Which thickness of a film with (0001) faces brings the magnetocrystalline anisotropy energy of Co (hcp) to 0.112 meV/atom, within 0.006 meV/atom? The answer is sought with r2SCAN in the unnamed plane-wave code. Calculations are available only at the following settings: 6, 9.9, 13.9 and 17.9 Å.

The first run, at 6 Å, gives 0.155 meV/atom. Starting at an extreme setting gave a value above the target. The remaining candidates therefore all lie on one side, and 9.9 Å is tried next. The result is 0.114 meV/atom. With this value inside the tolerance, no further runs are needed.